Looking for the right minimum direct gap among crystals of two elements

Which of these 8 crystals of two elements has a minimum direct gap of 4.0 eV, within 0.1 eV? We find out by calculating minimum direct gap for one candidate after another with vdW-DF2 in VASP.

The table below collects the volume per atom of the candidates, as found in earlier calculations.

\begin{tabular}{lr}
\hline
candidate & volume per atom (Å³) \\
\hline
Mg2Si (antifluorite) & 21.835 \\
MgO (rock salt) & 9.773 \\
Al2O3 (R-3c) & 9.018 \\
Al2O3 (C2/m) & 9.932 \\
HgCl2 (Pnma) & 29.758 \\
Al2O3 (Cmc2\_1) & 13.798 \\
Se2C (Pa-3) & 33.160 \\
CO2 (Pa-3) & 14.425 \\
\hline
\end{tabular}

For crystals of two elements, a larger volume per atom has mostly gone with a smaller minimum direct gap in earlier results, so that's a useful guide here.

First up is Al2O3 (C2/m): 4.7 eV. Too high. Next is Al2O3 (Cmc2_1), whose volume per atom is larger at 13.798 Å³, and it gives 4.0 eV. So the search stops here: this crystal is the one, found after two runs.